### Tuning the density of TiO2 (P3_221) by share of Ti replaced by Ge

To find out which share of Ti replaced by Ge brought the density of TiO2 (P3_221) to 4.3 g/cm³ (within 0.1 g/cm³), I did a series of calculations in VASP 6.6.1 with r2SCAN. The calculations could only be run at 0, 33.3, 66.7 and 100 %.

The starting point was 66.7 %, and the run there gave 3.5 g/cm³. This was too low. With only one result I could not tell which way to move, so the second run was at 33.3 %, giving 3.0 g/cm³.

Wrong direction. The next run, at 100 % on the other side, gave 4.3 g/cm³. Since that was close enough to 4.3 g/cm³, no further runs were needed.